# Selecting crystals of three elements by band gap

Among 15 crystals of three elements, one with a band gap of 9.96 eV within 0.20 eV is sought. HSEsol calculations in the unnamed plane-wave code treat one candidate at a time. Structures used here come from an earlier relaxation with r2SCAN. The mean atomic mass is already known for each candidate:

```
candidate  structure  mean atomic mass (u)
YAlN2           C2/m                 35.98
Zr4HfO10        R-3m                 46.89
SiGe2Sn           Pm                 73.01
GaRu3Ge2      P6/mmm                 86.37
TaNbN2        Cmc2_1                 75.47
InCuAu2       P4/mmm                143.08
ScAlN2            Cm                 24.99
SrAgAs      P6_3/mmc                 90.14
K2SiF6         Fm-3m                 24.47
TaNb3P4         Pmm2                 72.95
WSi2C3          P3m1                 46.01
GeSb2Te4       I-4m2                118.08
In3Sb2P         P3m1                103.16
CaAgAs      P6_3/mmc                 74.29
In2AsP          P3m1                 83.88
```

Within crystals of three elements, earlier data link a higher mean atomic mass with a smaller band gap in most cases. This guides the choice, and the rule is not applied beyond crystals of three elements.

The first candidate is TaNb3P4, with a band gap of 0.00 eV.

The result falls short of the target. Next is K2SiF6, whose mean atomic mass is lower at 24.47 u, and it gives 9.85 eV.

This crystal is the one sought, and the search ends after two runs.